At which strain along [111] under uniaxial stress does the transverse strain of AlAs (zinc blende) reach 0.103 %, within 0.020 %? I answer this with PBEsol calculations in Quantum ESPRESSO 7.5. I could only run the calculations at -1, -0.5, +0.5 and +1 %.

At −1 %, the first result is 0.214 %. So far the result is too high, and a crystal that is stretched in one direction usually shrinks across it. I therefore tried +0.5 % next and got −0.106 %.

Drawing a straight line through the last two results, I expect the target at about −0.48 %. At −0.5 %, the nearest setting, I get 0.106 %. That is close enough to the target of 0.103 %, and the search ends here.

I collect the runs from this section in the following table, in chronological order.

| strain (%) | transverse strain (%) |
|---|---|
| −1 | 0.214 |
| 0.5 | −0.106 |
| −0.5 | 0.106 |